Among 10 crystals that contain scandium, we look for one with a Young's modulus of 193.0 GPa ± 6.0 GPa. Candidates are calculated one by one with LDA in CP2K. From earlier calculations, the candidates have the following formation energies:

| candidate | structure | formation energy (eV/atom) |
|---|---|---|
| YScAs2 | P4/mmm | −1.536 |
| CaScSiH | P-6m2 | −0.531 |
| ScAl3N4 | P-43m | −1.739 |
| Sc2Ge2Se5 | P-3m1 | −1.034 |
| ScGeBiTe4 | R3m | −0.534 |
| ScInN2 | P-4m2 | −1.095 |
| YSc2N3 | Immm | −2.270 |
| ScNO4 | I4_1/amd | −1.791 |
| ScS | rock salt | −2.237 |
| ScSb3Te2Se4 | R3m | −0.507 |

The choice follows a trend from earlier results for crystals that contain scandium: where the formation energy is higher, the Young's modulus is mostly lower. The first calculation, for Sc2Ge2Se5, gives a Young's modulus of 64.7 GPa. Since the value falls short of the target, we pick ScNO4, with a lower formation energy of −1.791 eV/atom. Its result is 192.2 GPa. The result meets the target, so this crystal ends the search.